Which of 11 films that contain sodium has an ionisation energy of 4.11 eV, within 0.09 eV? To answer this, the ionisation energy is calculated for one candidate at a time with PBEsol in VASP 6.6.1. All crystal structures were relaxed beforehand with PBE. The table below gives the band gap of each candidate, taken from earlier calculations.

\begin{tabular}{lrrr}
\hline
candidate & crystal structure & film & band gap (eV) \\
\hline
RbNaTiF6(110) & F-43m & 12.0 Å & 4.282 \\
Na2LaLuS4(010) & C2/m & 10.1 Å & 2.052 \\
Na5La3Lu2O10(110) & – & 8 Å, Lu at the surface & 2.103 \\
NaS(10-10) & P-62m & 4.4 Å & 1.042 \\
NaSrP(10-10) & P-62m & 13.3 Å & 0.573 \\
NaBiO2(001) & C2/c & 7.2 Å & 1.285 \\
NaAlO2(010) & Pna2\_1 & 7.1 Å & 2.943 \\
Na2LiGaAs2(110) & Cmce & 13.9 Å & 0.677 \\
NaLaO2(110) & – & 8 Å, La at the surface & 1.775 \\
Na2S(010) & Pnma & 10.8 Å & 1.791 \\
Na3HF2(100) & C2/m & 15.1 Å & 3.601 \\
\hline
\end{tabular}

Among films that contain sodium, a larger band gap has mostly gone with a higher ionisation energy in earlier results, and the choice of candidates is guided by this.

First, NaLaO2(110) is calculated, giving an ionisation energy of 3.42 eV.

This is too low, so the next candidate has a larger band gap: Na5La3Lu2O10(110), with 2.103 eV. It gives 4.39 eV.

Joining the last two results by a straight line gives a band gap of about 2.008 eV for the target. Na2LaLuS4(010), with 2.052 eV, is the closest of those remaining and gives 4.74 eV.

With Na2LaLuS4(010) the result moves the wrong way, so the band gap is only a rough guide. The search continues from here. Since the result exceeds the target, Na2S(010) is chosen next for its smaller band gap of 1.791 eV. Its value is 4.13 eV.

The crystal sought has therefore been found, after four runs.